**Selection by ionisation energy within films with (010) faces that contain oxygen**

Which of 8 films with (010) faces that contain oxygen has an ionisation energy of 3.87 eV, to within 0.10 eV? To answer this, candidates are calculated one after another with PBE, using Quantum ESPRESSO 7.5. Earlier calculations provide the mean nearest-neighbour distance for every candidate, as set out in the following table.

\begin{tabular}{lrrr}
\hline
candidate & crystal structure & film & mean nearest-neighbour distance (Å) \\
\hline
Zr2HfO6(010) & – & 8 Å, Hf at the surface & 2.02 \\
TiSnO4(010) & Cmmm & 6.7 Å & 1.96 \\
Ba2PdO3(010) & Immm & 4.1 Å & 2.20 \\
Si2P2O(010) & Cmc2\_1 & 9.5 Å & 1.88 \\
SiGeO4(010) & Cmmm & 9.3 Å & 1.81 \\
LaYO3(010) & P2\_1/m & 5.7 Å & 2.20 \\
HfTiO4(010) & P2\_1/c & 9.5 Å & 1.90 \\
LaBO3(010) & P2\_1/m & 10.3 Å & 1.57 \\
\hline
\end{tabular}

For films with (010) faces that contain oxygen, a larger mean nearest-neighbour distance has mostly been accompanied by a lower ionisation energy in earlier results. This relation is used to direct the search.

1. The first candidate is SiGeO4(010), whose ionisation energy comes out as 7.53 eV.
2. As the value is too high, the search moved to a larger mean nearest-neighbour distance, taking Ba2PdO3(010) (2.20 Å). The outcome was 3.01 eV.
3. The last result is too low, so a crystal with a smaller mean nearest-neighbour distance was taken next: Zr2HfO6(010), with a mean nearest-neighbour distance of 2.02 Å. It gave 3.84 eV.

This crystal meets the requirement, and the search is accordingly closed.